Pressure and the band gap of MgZnO2 (P-4m2)

Target: a band gap of 4.05 eV (within 0.01 eV) for MgZnO2 (P-4m2). The pressure is varied and each setting is calculated with G0W0@PBEsol in VASP. Structures used here come from an earlier relaxation with PBEsol. The answer is limited to the computed settings, which are 0, 5, 10 and 15 GPa.

The first run, at 0 GPa, gives 3.78 eV. A value below the target at the end of the range leaves only one direction open. The run with 5 GPa comes next and gives 3.95 eV. A linear estimate through the last two points gives about 7.9 GPa, so the next run is at 10 GPa. It yields 4.04 eV. The result meets the target of 4.05 eV within the tolerance. The search is complete.